### Locating a crystal of a given maximum zone-centre phonon frequency without LO shift among crystals of space group I4/mmm that contain oxygen

Using PBEsol in VASP 6.6.1, we calculate the maximum zone-centre phonon frequency without LO shift of 11 crystals of space group I4/mmm that contain oxygen one by one until one reaches 768 cm⁻¹ within 10 cm⁻¹. The table below lists the volume per atom of every candidate from earlier calculations.

| candidate | volume per atom (Å³) |
|---|---|
| Ca2SiO4 | 10.56 |
| Li3PO4 | 7.58 |
| CsAgO | 26.29 |
| Li3AsO4 | 8.30 |
| Zr2N2O | 17.56 |
| Li2Ta2PbO7 | 11.86 |
| NbPb2O4 | 14.85 |
| Li3SbO4 | 9.17 |
| Bi2SO2 | 17.37 |
| Ca4Bi2O | 25.80 |
| K2SrNb2O7 | 14.24 |

Earlier results for crystals of space group I4/mmm that contain oxygen show that those with a larger volume per atom mostly have a lower maximum zone-centre phonon frequency without LO shift. This guides the choice of candidates.

Our first calculation, on Bi2SO2, returns 455 cm⁻¹.

The value falls short, so we move to Li3PO4, with a smaller volume per atom of 7.58 Å³. It returns 969 cm⁻¹.

A linear estimate from the last two results suggests a volume per atom of about 11.41 Å³. Among those left, Li2Ta2PbO7 is nearest, at 11.86 Å³. Its result is 774 cm⁻¹.

With this result the search finds its crystal and stops after three runs.